For Al2In3AsP2N2 (Pm), we look for the strain along [001] under uniaxial stress that brings the volume per atom to 19.686 Å³, allowing a deviation of 0.010 Å³, and we do so by running r2SCAN calculations in VASP. In answering this, we are restricted to the settings at which a run can be made, namely 0, +1, +2 and +3 %.

The search opens with a run at 0 %, which gives 19.485 Å³.

So far the result is too low. Physics tells us that stretching a crystal usually gives it more volume, and following that hint we move to +1 %, where the value comes out at 19.582 Å³.

The straight line through the two most recent runs crosses the target at about +2.1 %. Taking the closest available setting, +2 %, we find 19.679 Å³.

The target is met at +2 % with 19.679 Å³, and the search has taken three runs.